Which of the films with (11-20) faces has the wanted ionisation energy?

I have 11 films with (11-20) faces to choose from and want one with an ionisation energy of 6.44 eV, within 0.05 eV. The ionisation energy is calculated with PBE in GPAW, candidate by candidate. For the structures themselves I relied on a prior relaxation with PBEsol. Earlier calculations give the band gap of each candidate, listed in the table below.

| candidate | crystal structure | film | band gap (eV) |
|---|---|---|---|
| AlGaSbP(11-20) | R3m | 4.1 Å | 1.68 |
| SrZn2SbAs(11-20) | P3m1 | 4.3 Å | 1.47 |
| BN(11-20) | wurtzite | 6.4 Å | 3.61 |
| MgZnO2(11-20) | P3m1 | 6.5 Å | 2.27 |
| GaInAsP(11-20) | R3m | 4.1 Å | 1.73 |
| Ge2SnTe2Se(11-20) | P3m1 | 6.3 Å | 0.50 |
| ScAgS2(11-20) | R3m | 7.4 Å | 1.66 |
| AlIn2Sb3(11-20) | P3m1 | 9.1 Å | 0.83 |
| Mg4TeSeS2(11-20) | P3m1 | 10.5 Å | 2.29 |
| NaBiS2(11-20) | – | 8 Å, Bi at the surface | 1.81 |
| Al2GaSb3(11-20) | P3m1 | 10.9 Å | 0.51 |

For films with (11-20) faces, earlier results suggest that the ionisation energy is mostly higher where the band gap is larger. I let this guide the search.

The first candidate is Al2GaSb3(11-20). Its ionisation energy comes out as 4.56 eV.

Too low, so the next candidate should have a larger band gap. I pick Mg4TeSeS2(11-20), with 2.29 eV, which gives 5.65 eV.

A linear estimate based on the last two results points to a band gap of about 3.58 eV. With 3.61 eV, BN(11-20) is the closest candidate left. It gives 6.47 eV.

That matches the target of 6.44 eV, and I stop after three runs.